## Screening films with (110) faces that contain sulfur for a given ionisation energy

Which of 10 films with (110) faces that contain sulfur has an ionisation energy of 4.902 eV, within 0.070 eV? I calculate the ionisation energy one candidate at a time with LDA in GPAW. The geometries come from an earlier relaxation with PBE. I start from the band gaps of the candidates, which earlier calculations provide:

| candidate | crystal structure | film | band gap (eV) |
|---|---|---|---|
| Si5S8O2(110) | – | 10 Å, O at the surface | 3.04 |
| CdS(110) | zinc blende | 6.3 Å | 1.56 |
| Pb2SeS(110) | P4mm | 18.4 Å | 0.87 |
| Pb5Se3S2(110) | C2/m | 4.1 Å | 0.62 |
| SiS2(110) | – | 10 Å, S at the surface | 2.38 |
| CuInS2(110) | I-42d | 9.9 Å | 0.53 |
| Pb5TeS4(110) | C2/m | 8.2 Å | 1.03 |
| Si5Te2S8(110) | – | 10 Å, Te at the surface | 1.56 |
| GaCuS2(110) | I-42d | 9.5 Å | 1.12 |
| PbS(110) | rock salt | 12.7 Å | 1.04 |

Among films with (110) faces that contain sulfur, a larger band gap has mostly gone with a higher ionisation energy in earlier results. This guides which candidate I try next.

Starting with GaCuS2(110), I obtain 5.458 eV. Above the target, so the next candidate should have a smaller band gap. Pb5Se3S2(110), at 0.62 eV, gives 4.630 eV. Drawing a straight line through the last two points, I expect the target at a band gap of roughly 0.78 eV. I pick Pb2SeS(110) (0.87 eV) and get 4.824 eV. The linear estimate from the last two runs is a band gap near 0.97 eV. The closest remaining candidate is Pb5TeS4(110), at 1.03 eV. It gives 4.905 eV. This crystal fits the requirement. Search complete.